Using UPET 0.3.1 at the PET-OMat-S+D3(BJ) level, we search for the biaxial strain in the (0001) plane at which La2O3 (P-3m1) attains a volume per atom of 16.01 Å³, to within 0.03 Å³. No settings other than -3, -1.5, 0, +1.5 and +3 % were included in the calculations.

The first calculation, at -3 %, gives 15.85 Å³.

The present value is too low. Because stretching a crystal usually gives it more volume, the appropriate next setting is -1.5 %, and this yields 16.03 Å³.

At -1.5 %, the value of 16.03 Å³ lies within tolerance, concluding the search after two runs.

Interpolation indicates that exactly 16.01 Å³ corresponds to roughly -1.67 %.